Hunting through crystals that contain aluminium for a target shear modulus

My aim was a crystal with a shear modulus of 38 GPa, within 2 GPa, chosen from 10 crystals that contain aluminium. I calculated each candidate's shear modulus in turn with SevenNet-l3i5 in SevenNet 0.13.0. Before choosing, it helps to look at the mean nearest-neighbour distance of the candidates, which earlier calculations have already supplied. The table below gathers them.

```
candidate    structure  mean nearest-neighbour distance (Å)
Al2Ni9Ge         P-3m1                                2.515
AlGaIn2Sb4        Pmm2                                2.746
LuScAl2O6       P2_1/c                                1.853
LaScAl2O6       P4/mmm                                2.013
VAlSi2S2          P4mm                                2.443
AlCoAgPt          P4mm                                2.569
Al2Ga2GeO8          Cm                                1.844
AlGa4SbAs3P         Cm                                2.468
AlGa3PN3            Pm                                1.987
MnAlNi        P6_3/mmc                                2.420
```

In earlier results for crystals that contain aluminium, a larger mean nearest-neighbour distance is mostly paired with a lower shear modulus. I used that pattern to decide which candidate to try.

The first candidate is AlGaIn2Sb4, and its shear modulus comes out as 15 GPa. Since the value is too low, I chose VAlSi2S2, with a mean nearest-neighbour distance of 2.443 Å, which is smaller. The result is 37 GPa. With this, the search is over: this crystal is the one I was after.